At which biaxial strain in the (11-20) plane does the density of Y2O3 (R-3c) come to 5.24 g/cm³, within 0.01 g/cm³? This is determined with PET-OMat-S in UPET 0.3.1. Runs exist for -2.4, -1.6, -0.8 and 0 % and for no other setting.

Starting at 0 %, the result is 5.08 g/cm³. The current value is too low, and stretching a crystal usually lowers its density. Accordingly, -0.8 % is tried next and yields 5.13 g/cm³. A linear estimate from the last two runs puts the target at about -2.56 %. The nearest setting available is -2.4 %, which gives 5.24 g/cm³. The result matches the target of 5.24 g/cm³ within tolerance, and no further runs are needed.

All runs described above are listed below in the order in which they were performed.

```
strain (%)	density (g/cm³)
0	5.08
-0.8	5.13
-2.4	5.24
```